Cs2TaNbO6 (Pmm2): solving for the biaxial strain in the (001) plane that yields a given mean nearest-neighbour distance

We want to find the biaxial strain in the (001) plane at which Cs2TaNbO6 (Pmm2) has a mean nearest-neighbour distance of 2.0964 Å, give or take 0.0005 Å. The runs use WC in SIESTA. Only the following settings are available for runs: -3.6, -2.4, -1.2 and 0 %.

The first run, at 0 %, gives 2.1057 Å. We know that stretching a crystal usually moves its atoms apart. With the current value too high, the workflow steps to -1.2 % and obtains 2.1026 Å. Drawing a straight line through the last two points puts the target near -3.6 %. We run at -3.6 %, the closest setting we can use, and get 2.0966 Å. This meets the target within the tolerance. The search took three runs in total.